Calculations with PBE in VASP 6.6.1 are used to find the strain along [001] under uniaxial stress at which CuO (P4_2/mmc) has a mean nearest-neighbour distance of 1.9633 Å, within 0.0006 Å. The workflow accepts -1.5, -0.75, 0, +0.75 and +1.5 % as settings and no others.

The initial run is made at 0 % and gives 1.9605 Å.

The result is too low, and because stretching a crystal usually moves its atoms apart, the search moves to +0.75 %. This run gives 1.9633 Å. This value is close enough to the target, and the search stops here.